A target band gap among films with (110) faces that contain arsenic

The question is which of 9 films with (110) faces that contain arsenic has a band gap of 0.763 eV, within 0.040 eV. The band gap is calculated one candidate at a time with PBEsol in GPAW 26.7.0. Earlier calculations provide one mean nearest-neighbour distance per candidate. The table lists these values.

\begin{tabular}{lrrr}
\hline
candidate & crystal structure & film & mean nearest-neighbour distance (Å) \\
\hline
Al2AsP(110) & – & 8 Å, P at the surface & 2.3747 \\
AlSn2As3(110) & – & 12 Å, Al at the surface & 2.6540 \\
NbAs2(110) & C2/m & 12.4 Å & 2.5870 \\
GaB2As3(110) & Cmc2\_1 & 5.4 Å & 2.0946 \\
GeSn2As3(110) & – & 12 Å, Ge at the surface & 2.6852 \\
SnAs(110) & – & 12 Å, Sn at the surface & 2.7463 \\
SiSn2As3(110) & – & 12 Å, Si at the surface & 2.6565 \\
Al2SbAs(110) & – & 8 Å, Sb at the surface & 2.4806 \\
CdGeAs2(110) & I-42d & 4.2 Å & 2.4200 \\
\hline
\end{tabular}

Among films with (110) faces that contain arsenic, a larger mean nearest-neighbour distance mostly goes with a smaller band gap. The search uses this rule to choose the next candidate.

We start with SnAs(110). The calculation gives 0.000 eV. The value is below the target. The next candidate needs a smaller mean nearest-neighbour distance. CdGeAs2(110) has 2.4200 Å and gives 0.970 eV. The target is estimated at a mean nearest-neighbour distance of about 2.4896 Å by a straight line through the last two points, and Al2SbAs(110), with 2.4806 Å, is the closest remaining choice. It gives 0.451 eV. The search ends here without a match. The results so far and the search rule place the wanted crystal at a mean nearest-neighbour distance between 2.4200 Å and 2.4806 Å. None of the untried candidates has a mean nearest-neighbour distance in that range. The closest result was that of CdGeAs2(110), at 0.970 eV.